## Searching among crystals of four elements for a crystal with a chosen formation energy

Among 15 crystals of four elements, one with a formation energy of −0.22 eV/atom within 0.04 eV/atom is sought. The calculations use r2SCAN in the unnamed code, one candidate at a time. Listed here is mean nearest-neighbour distance for the candidates, as found in earlier calculations.

| candidate | structure | mean nearest-neighbour distance (Å) |
|---|---|---|
| BeCd5Se3S3 | P3m1 | 2.47 |
| KTl2Bi3S6 | C2/m | 2.93 |
| Ta3WSi4Ge4 | Cm | 2.68 |
| Ga7Sb2As4P | R3m | 2.46 |
| Ga3InTe2S4 | Cm | 2.38 |
| CuPd3Sn2Bi2 | Pmm2 | 2.70 |
| Li2Sb2SeS3 | Pm | 2.51 |
| TiTa2NbC4 | I-4m2 | 2.20 |
| Hg5Te2Se2S | R3m | 2.68 |
| In2CuAuS4 | I-4 | 2.38 |
| TiVCN | P3m1 | 2.08 |
| Al4Co2RhRu | I4/mmm | 2.50 |
| ScGaBN3 | P3m1 | 1.78 |
| Bi4PIO4 | C2/m | 2.40 |
| Sr2ZrPbO6 | Fm-3m | 2.25 |

For crystals of four elements, earlier results indicate that formation energy is mostly higher where mean nearest-neighbour distance is larger. The search uses this to pick candidates.

Starting with ScGaBN3, the calculation gives −0.74 eV/atom. Since the result is too low, TiTa2NbC4 is chosen next for its larger mean nearest-neighbour distance of 2.20 Å, and it gives −0.85 eV/atom. That is further from the target than before, so the mean nearest-neighbour distance of TiTa2NbC4 did not predict it well. The search continues. Since the result is too low, Al4Co2RhRu is chosen next for its larger mean nearest-neighbour distance of 2.50 Å, and it gives −0.76 eV/atom. Too low. Next is Ta3WSi4Ge4, whose mean nearest-neighbour distance of 2.68 Å is larger, with a result of −0.21 eV/atom. The search is complete after four runs, since this crystal meets the target.